This section looks for the biaxial strain in the (0001) plane that brings the strain normal to the plane of NiAs (NiAs type) to 2.102 % within 0.200 %. Each run is a PET-OMat-S calculation in UPET 0.3.1. Runs can only be done at the following settings: -2, -1, +1 and +2 %.

Our starting point is −1 %, with a result of 1.010 %. A value that is too low has to be corrected, and because a crystal that is stretched in a plane usually gets thinner across it, the correction means going to −2 %. That run gives 2.041 %. This is within the tolerance of the target, so the search stops here.